Here the task was to find, among 14 crystals of four elements, a crystal with a c-axis Drude plasma energy of 3.314 eV (tolerance 0.100 eV). We worked through them one by one with PBEsol calculations in the unnamed plane-wave code. Here is the Fermi velocity for each candidate, as known from earlier calculations.

| candidate | structure | mean Fermi velocity (×10⁵ m/s) |
|---|---|---|
| NbCuRhRu | P4mm | 4.099 |
| AgPdSnSb | P3m1 | 8.541 |
| AlCuIrRu | P3m1 | 3.761 |
| NbVPC | R3m | 3.497 |
| NbAlCoCu | P4mm | 3.634 |
| AlWCN | P3m1 | 4.007 |
| TaAlCuAg | P4mm | 6.457 |
| TiTaAlRu | P4mm | 2.520 |
| TaMoCN | P4/mmm | 6.536 |
| InAgAuPd | P3m1 | 8.672 |
| VWMoC | P3m1 | 2.689 |
| NbWSiC | P3m1 | 2.970 |
| TaAlCoRh | P4mm | 4.256 |
| TiAgRuW | P4mm | 3.432 |

We relied on a trend from earlier results for crystals of four elements: a higher Fermi velocity mostly came with a higher c-axis Drude plasma energy.

1. The first candidate was TiTaAlRu, and its c-axis Drude plasma energy came out as 2.640 eV.
2. Since the result was below the target, we moved to a higher Fermi velocity and took NbVPC (3.497 ×10⁵ m/s), which gave 3.351 eV.

So this crystal was the one, and the search ended.